A target static permittivity among crystals that contain magnesium

This search goes through 10 crystals that contain magnesium one at a time, calculating the static permittivity with PBEsol in Quantum ESPRESSO, until one reaches 8.8 within 0.3.

From earlier calculations, the candidates have the following band gaps:

| candidate | structure | band gap (eV) |
|---|---|---|
| MgSiN2 | Pna2_1 | 4.06 |
| MgZnO2 | I-42d | 1.96 |
| Mg3CdF8 | Cmmm | 4.79 |
| MgV2O6 | C2/m | 2.52 |
| RbMgF3 | cubic perovskite | 7.13 |
| Mg3ZnO4 | Pmmm | 2.94 |
| Ca2MgC3N6 | C2/m | 3.59 |
| MgZrAlIr | F-43m | 0.98 |
| MgZnAl4Se8 | F-43m | 1.59 |
| Mg4H7F | Amm2 | 3.74 |

Among earlier results for crystals that contain magnesium, those with a larger band gap mostly have a lower static permittivity, which guides the choice here. First up is MgZnAl4Se8: its static permittivity comes out at 12.5. The value is too high, so the next candidate, MgV2O6, has a larger band gap (2.52 eV). It yields 11.7. Too high. A larger band gap should help, so Mg3ZnO4 (2.94 eV) comes next, giving 13.1. The rule of thumb fails for Mg3ZnO4, whose result moved away from the target. Clearly the band gap is not the whole story, and the search continues. Since the result is too high, a larger band gap is required. The candidate Mg4H7F (3.74 eV) gives 9.7. From the last two runs, a linear estimate points to a band gap of about 3.95 eV. MgSiN2, with 4.06 eV, is closest among the rest and yields 8.8. This crystal matches the target of 8.8, and the search stops.